**Screening films with (010) faces by ionisation energy**

Out of 12 films with (010) faces, we look for one with an ionisation energy of 5.3 eV, within 0.1 eV, and compute the ionisation energy one candidate at a time with HSE06@PBE in GPAW. The geometry comes from another method: we relax each crystal structure with PBE before computing anything else.

The table below collects the band gap of each candidate, as earlier calculations give it.

```
candidate         crystal structure                    film  band gap (eV)
YAl3N4(010)                      Cm                   8.2 Å          2.988
ZnBe3TeSe2S(010)                 Cm                  15.2 Å          2.516
Al3Ga2Sb5(010)                   Cm                   4.4 Å          1.772
MgZnF4(010)                    Cmmm                  13.5 Å          6.378
SiGe5(010)                     Imm2        18.2 Å, H-capped          1.028
GeSnO4(010)                    Cmmm                  13.3 Å          2.288
AlGa5P6(010)                     Cm                  17.5 Å          1.795
AlGa2SbPN(010)                    –  7 Å, Sb at the surface          2.169
MgZnO2(010)                    C2/m                   7.6 Å          2.447
MgBe3O4(010)                     Cm                   7.1 Å          5.555
AlGaTlP3(010)                  Imm2                   4.0 Å          2.078
MgZn3O4(010)                     Cm                   4.9 Å          3.564
```

We lean on a trend from earlier results. In films with (010) faces, the ones with a larger band gap mostly show a higher ionisation energy, and that tells us where to look.

The first candidate is GeSnO4(010), which gives 8.8 eV.

That lands too high. We choose SiGe5(010), which has a smaller band gap of 1.028 eV, and get 4.7 eV.

A straight line through the last two results aims at a band gap near 1.212 eV. So we run Al3Ga2Sb5(010), whose band gap of 1.772 eV is the closest left, and get 5.3 eV.

That is the one we want, so we stop the search after three runs.